At which biaxial strain in the (0001) plane does the density of In8TeSe6S (R3m) reach 5.63 g/cm³, within 0.01 g/cm³? We answer this with PET-OMat-S+D3(BJ) calculations in UPET 0.3.1. Runs can be performed at -3, -2, -1 and 0 %, but not at any intermediate setting.

Our first run is at -2 % and gives 5.56 g/cm³. So far the value is too low. We know that stretching a crystal usually lowers its density, so the search continues with -3 % and obtains 5.63 g/cm³. This lies within the tolerance, which completes the search.